At which biaxial strain in the plane normal to [111] does the minimum direct gap of KMgF3 (cubic perovskite) reach 7.40 eV, within 0.01 eV? We answer this with PBE calculations in the unnamed plane-wave code. The choice is limited to -2.5, -2, -1.5, -1, -0.5 and 0 %, the only settings at which runs can be made.

Start with 0 %: the result is 7.28 eV.

The first result, taken at an end of the range, was too low. That leaves settings on one side only, so we go on with -1 %, which yields 7.36 eV.

A straight line through the last two runs reaches the target at about -1.50 %. The nearest available setting is -1.5 %, which gives 7.39 eV.

This is within the tolerance, so the search stops here.